The task in this entry is to find, among 11 films with (110) faces that contain silicon, one whose maximum atomic spin moment is 0.875 μB within 0.070 μB. Each candidate is calculated separately with PBEsol in VASP.

Earlier calculations give the following values of mean nearest-neighbour distance for the candidates.

| candidate | crystal structure | film | mean nearest-neighbour distance (Å) |
|---|---|---|---|
| CoMoSi(110) | half-Heusler | 5.8 Å | 2.31 |
| CdCoIrSi(110) | P4mm | 8.0 Å | 2.44 |
| Co3Pt2Si(110) | – | 11 Å, Si at the surface | 2.50 |
| CoSi(110) | CsCl type | 5.8 Å | 2.34 |
| CoWSi(110) | – | 8 Å, W at the surface | 2.31 |
| V2Ni3Pt3Si3Ge(110) | – | 7 Å, V at the surface | 2.36 |
| VNiSi(110) | half-Heusler | 3.8 Å | 2.25 |
| Hf3V2Ni5Si5(110) | – | 10 Å, V at the surface | 2.36 |
| HfCoSi(110) | half-Heusler | 4.0 Å | 2.28 |
| NiMoSi(110) | half-Heusler | 5.9 Å | 2.35 |
| MnCo2Si(110) | Heusler | 5.9 Å | 2.35 |

I choose candidates with the help of earlier results for films with (110) faces that contain silicon: in these, the mean nearest-neighbour distance and the maximum atomic spin moment mostly rise together, so a larger mean nearest-neighbour distance points to a larger maximum atomic spin moment.

MnCo2Si(110) comes first and gives 3.315 μB.

Since the result lies above the target, I choose a candidate with a smaller mean nearest-neighbour distance. It is VNiSi(110) (2.25 Å), and the result is 0.895 μB.

With this result the crystal matches the target, and I stop.